At which share of I replaced by F does the mean nearest-neighbour distance of KI (rock salt) come to 3.51 Å, within 0.04 Å? We determine this with PBEsol in VASP. Calculations are possible at 0, 25, 50, 75 and 100 % and at no intermediate or further settings.

At 50 %, the first run yields 3.26 Å. This lies below the target, and a single run does not show which way to go, so we make a second run at 25 %, which gives 3.40 Å. From a linear estimate through the last two runs, the target lies at about 5 %. The closest setting we can use is 0 %, which gives 3.51 Å. This is close enough to the target of 3.51 Å, which ends the search after three runs.